Tuning the minimum direct gap of NaSi2N3 (Cmc2_1) through the strain along [010] under uniaxial stress

The question was what strain along [010] under uniaxial stress brings the minimum direct gap of NaSi2N3 (Cmc2_1) to 6.17 eV, give or take 0.01 eV. I searched for the answer with G0W0@PBE in VASP. I should mention that the geometries were relaxed beforehand with PBEsol. I can't choose the setting freely. The runs can be done at -2.4, -1.6, -0.8 and 0 % and at no other values.

The first calculation was at 0 %. It came out at 6.14 eV. The value from my first run was too low, and that run had used the last setting available in that direction. That left one side only, so I tried −0.8 % and got 6.17 eV. This meets the target of 6.17 eV within the tolerance, and I ended the search after two runs.